## Finding the pressure that gives InCuO2 (R-3m) a desired minimum direct gap

At which pressure does the minimum direct gap of InCuO2 (R-3m) come to 0.88 eV, within 0.01 eV? We settle this by calculations with LDA in SIESTA. Calculations are available only at the following settings: 0, 1.5, 3 and 6 GPa.

A first calculation at 6 GPa yields 0.96 eV.

Starting at the limit of the range, the first run gave too high a value. The remaining settings all lie on one side of it. Of these, 3 GPa comes next. Its run gives 0.89 eV.

Since this agrees with 0.88 eV within the tolerance, the search is complete after two runs.